Pressure needed for a target bulk modulus of TiRu (CsCl type)

Task: set the pressure so that the bulk modulus of TiRu (CsCl type) is 248.7 GPa, within 2.0 GPa. Method: PBEsol. Program: VASP. Only the settings 0, 3, 6 and 9 GPa can be computed.

Start at 0 GPa. The run gives 234.9 GPa.

Run 1 was at an end of the available range. The value was too low. The search continues on the one remaining side. Setting 3 GPa gives 247.6 GPa. This is close enough. The search stops.